# Finding the pressure that gives a target density for Ba2FePbO6 (Fm-3m)

Target: density of Ba2FePbO6 (Fm-3m) equal to 7.83 g/cm³ within 0.03 g/cm³, varying pressure. Method PBEsol, code Quantum ESPRESSO 7.5. The setting can only take the values 0, 3, 6, 9 and 12 GPa.

I began at 0 GPa and got 7.66 g/cm³.

The last value is too low, and pressure raises the density. The next setting is therefore 6 GPa, with a result of 7.98 g/cm³.

A straight line through the last two runs hits the target at about 3.2 GPa. The nearest available setting is 3 GPa, which gives 7.82 g/cm³.

The target was 7.83 g/cm³, and this result is within the tolerance, which ends the search.